# Tuning the band gap of La2Zr2O7 (Fd-3m) by share of La replaced by Y

At which share of La replaced by Y does the band gap of La2Zr2O7 (Fd-3m) reach 3.5 eV, within 0.1 eV? Calculations with LAK in VASP answer this. Structure relaxation was done with r2SCAN prior to the calculations listed here. The data set covers 0, 25, 50, 75 and 100 % and no other settings.

Run 1 is at 50 %. The result is 4.1 eV. This is too high. One run does not show which way to go, so a second run is made at 100 %. It gives 3.5 eV. The result is within the tolerance, so no further run is needed.